Using VASP with PBEsol, I determine at which strain along [010] under uniaxial stress the volume per atom of ZrNiPt2Ge4 (Pm) is 16.38 Å³, to within 0.01 Å³. The set of settings I can compute is fixed to -2, -1, 0, +1 and +2 %, and no other setting can be checked.

Run 1 is at 0 %. It gives 16.47 Å³.

The last run left the value too high. Given that stretching a crystal usually gives it more volume, the next setting should be -1 %. With it I get 16.43 Å³.

A straight line through the last two runs reaches the target at about -2.3 %. The nearest available setting is -2 %, which gives 16.38 Å³.

This is within the tolerance, so I stop here.

Below, the runs described in this protocol are given in the order in which I made them.

| strain (%) | volume per atom (Å³) |
|---|---|
| 0 | 16.47 |
| -1 | 16.43 |
| -2 | 16.38 |